We looked for a crystal among 9 crystals of space group R3 whose band gap is 2.91 eV, with a tolerance of 0.10 eV. Each candidate was calculated in turn with LDA in CP2K.

We start from the mean nearest-neighbour distances of the candidates, which were calculated before:

<table>
<tr><th>candidate</th><th>mean nearest-neighbour distance (Å)</th></tr>
<tr><td>LaAsI6</td><td>2.89</td></tr>
<tr><td>AlGaO3</td><td>1.87</td></tr>
<tr><td>MgZnGeSnO6</td><td>1.93</td></tr>
<tr><td>AlGaIn2O6</td><td>1.96</td></tr>
<tr><td>CaMgSn2O6</td><td>2.05</td></tr>
<tr><td>Mg5ZnSe6</td><td>2.50</td></tr>
<tr><td>Si13C</td><td>2.17</td></tr>
<tr><td>Co3MoSi3Ge</td><td>2.30</td></tr>
<tr><td>Al3InO6</td><td>1.88</td></tr>
</table>

Previous results for crystals of space group R3 suggest that the mean nearest-neighbour distance and the band gap tend to move in opposite directions: a larger mean nearest-neighbour distance mostly means a smaller band gap. We let this guide our choice. For AlGaO3, our first candidate, we get a band gap of 3.97 eV. The result is too high. CaMgSn2O6, with a mean nearest-neighbour distance of 2.05 Å, is a candidate with a larger mean nearest-neighbour distance, and it gives 2.87 eV. This crystal fits the target of 2.91 eV, and the search ends after two runs.